For BP (zinc blende), the strain along [110] under uniaxial stress is sought at which the band gap equals 1.14 eV to within 0.01 eV. The runs were made in GPAW with local orbitals with PBEsol. Only the settings -1.5, -1, -0.5 and 0 % are available for the runs.

A first run was made at 0 %, giving 1.25 eV. As the value from the first run, made at the edge of the available settings, was too high, only settings on one side are left to be considered. The run with -0.5 % gives 1.19 eV.

The linear estimate based on the last two runs is about -0.92 %. Since -1 % is the nearest available setting, it was chosen, giving 1.14 eV. This meets the target of 1.14 eV: at -1 %, 1.14 eV was obtained, after three runs in all.